The target is an electron affinity of 3.07 eV for MgCdCl4 (C2/m), with a tolerance of 0.01 eV. The setting to be varied is the number of layers. All runs use PBE0 in the unnamed plane-wave code. A prior relaxation with PBE+D3(BJ) provided the crystal structures. The choice of setting is limited. A run can be made at 1, 2, 3 and 5 layers only.

The first setting is 1 layer. It gives 2.87 eV. The value from the first run is too low. That run used the outermost setting, so nothing lies further in that direction. We therefore turn to 3 layers, and obtain 3.04 eV. This moved toward the target but stopped short. A run further along, at 5 layers, gives 3.08 eV. That value falls within the tolerance, and the search stops here.